**Finding the strain along [110] under uniaxial stress that gives YS (rock salt) a chosen volume per atom**

The question is what strain along [110] under uniaxial stress brings the volume per atom of YS (rock salt) to 21.19 Å³, give or take 0.01 Å³. It is settled by r2SCAN calculations in the unnamed code. Calculations are limited to -1, 0, +1 and +2 %.

Starting at 0 %, the value comes out at 21.10 Å³.

+1 % is tried next because the value so far is too low and stretching a crystal usually gives it more volume. The result is 21.15 Å³.

On a linear estimate the target lies at about +1.8 %. The nearest setting that can be used is +2 %. It gives 21.22 Å³.

No setting meets the tolerance. The target of 21.19 Å³ lies between the results for +1 % and +2 %, which are neighbouring settings, but neither is close enough. The nearer is +2 %, at 21.22 Å³. A straight line between the two results reaches 21.19 Å³ at about +1.6 %.